# Screening lanthanum-doped crystals for a specified change in volume per atom

To find a crystal with a change in volume per atom of 1.401 %, within 0.200 %, among 10 lanthanum-doped crystals, the candidates are calculated successively with r2SCAN+SOC in the unnamed plane-wave code.

Earlier calculations provide the distance to the site's neighbours for every candidate, as given in the following table.

```
candidate  crystal structure                      defect  mean distance to neighbours (Å)
BaMoO3      cubic perovskite  La-doped, cell of 40 atoms                            2.785
TiN                rock salt  La-doped, cell of 54 atoms                            2.340
YC2                   I4/mmm  La-doped, cell of 24 atoms                            2.725
CaNbPd6               P4/mmm  La-doped, cell of 32 atoms                            2.935
Y5Si3               P6_3/mcm  La-doped, cell of 32 atoms                            3.166
BaGa6Ir               P4/mmm  La-doped, cell of 32 atoms                            3.409
MoN                   P6_3mc  La-doped, cell of 32 atoms                            2.403
Ba2SiTe4              P2_1/m  La-doped, cell of 28 atoms                            3.394
YB4                   P4/mbm  La-doped, cell of 40 atoms                            2.854
YAl2             cubic Laves  La-doped, cell of 24 atoms                            3.335
```

The choice is guided by a trend in earlier results for lanthanum-doped crystals: those with a larger distance to the site's neighbours mostly show a smaller change in volume per atom.

The search begins with La-doped CaNbPd6, whose change in volume per atom is calculated to be 1.053 %. The result lies below the target. A candidate with a smaller distance to the site's neighbours is therefore selected, namely La-doped YB4, at 2.854 Å, and its calculation yields 1.373 %. The result matches the target of 1.401 %, so this crystal is the one sought.